Which of 11 crystals of space group Immm has a shear modulus of 79 GPa within 6 GPa? The shear modulus is calculated with PET-OMat-S in UPET, one candidate at a time. Previously calculated mean nearest-neighbour distances of the candidates are given in the table below.

```
candidate	mean nearest-neighbour distance (Å)
Sc2MnS3	2.579
HfTa2C3	2.253
HfNb2C3	2.269
Ni6Pd	2.464
Li4AgCl5	2.561
Sc2GaN3	2.190
CuAgAu2Sn2	2.761
Zr2Ti2VN5	2.164
HfV2C3	2.122
ScMn2S3	2.577
In6Ni4CuAu	2.636
```

The choice uses the trend found earlier for crystals of space group Immm: a larger mean nearest-neighbour distance mostly comes with a lower shear modulus.

1. For the first candidate, Sc2MnS3, the shear modulus is 39 GPa.
2. A smaller mean nearest-neighbour distance should raise the result, so Ni6Pd (2.464 Å) is calculated next, giving 82 GPa.

This is the crystal sought, and the search ends.